Pressure required for a target Fermi velocity of Sb (Pm-3m)

Calculations with PBEsol in SIESTA 5.4.2 determine the pressure at which the Fermi velocity of Sb (Pm-3m) comes to 16.56 ×10⁵ m/s, within 0.01 ×10⁵ m/s. Runs can be performed at 0, 0.5, 1, 1.5 and 2 GPa and at no other setting.

Starting at 0 GPa gives 16.29 ×10⁵ m/s. The first run sat at one end of the settings and fell short of the target. Only one side is left to search, so 1 GPa comes next, with 16.42 ×10⁵ m/s.

By a straight line through the last two results, the target lies at about 2.08 GPa. Run at the nearest setting, 2 GPa: 16.56 ×10⁵ m/s. The result is within the tolerance, so the search stops here, after three runs.